The search covers 14 crystals of three elements for an effective hole mass of 0.24 mₑ ± 0.06 mₑ. Each candidate is calculated separately with GLLB-SC in GPAW 26.7.0. Crystal structures were relaxed beforehand with r2SCAN.

The table lists the band gap of every candidate, taken from earlier calculations.

| candidate | band gap (eV) |
|---|---|
| HfTi3O8 (P2) | 4.9 |
| Si8Ge3Sn (C2) | 0.8 |
| HfPbO3 (cubic perovskite) | 4.7 |
| ZnCd3S4 (Pm) | 2.5 |
| Mg5ZnO6 (P31m) | 6.1 |
| MgZn2Se3 (Imm2) | 3.1 |
| MgCN2 (R-3m) | 6.2 |
| Zn3SeS2 (P3m1) | 2.6 |
| Si3GeO8 (C2/m) | 6.6 |
| Mg2TeSe (R-3m) | 1.9 |
| Al2BN3 (P6_3mc) | 6.7 |
| ZnHgS2 (P6_3mc) | 1.2 |
| TiSnSe4 (I-4) | 1.3 |
| AlGa3O6 (R3) | 5.8 |

Earlier results for crystals of three elements show that those with a larger band gap mostly have a larger effective hole mass. This guides the choice of the next candidate.

First run: Zn3SeS2, giving 0.43 mₑ. TiSnSe4 follows, chosen for its smaller band gap of 1.3 eV. Result: 0.72 mₑ. TiSnSe4 does not follow the rule of thumb. Its result moved away from the target, so band gap alone does not decide. To bring the value down, Si8Ge3Sn (band gap 0.8 eV, so smaller) is tried: 0.21 mₑ. The target is met within the tolerance, and this crystal ends the search.